Here's the question: at which pressure does the density of Al2CoNi (P4/mmm) reach 6.84 g/cm³, to within 0.02 g/cm³? We answer it with LDA calculations in Quantum ESPRESSO 7.5. The runs available to us cover 0, 4, 8, 12 and 16 GPa, and nothing in between.

We start at 0 GPa and get 6.39 g/cm³. Here is the reasoning. The value is too low, and pressure raises the density. Following that, we pick 8 GPa and get 6.63 g/cm³. A straight line through the last two runs hits the target at about 15.0 GPa. The nearest available setting is 16 GPa, and there we get 6.85 g/cm³. Here the result is inside the tolerance, and the search is done after three runs.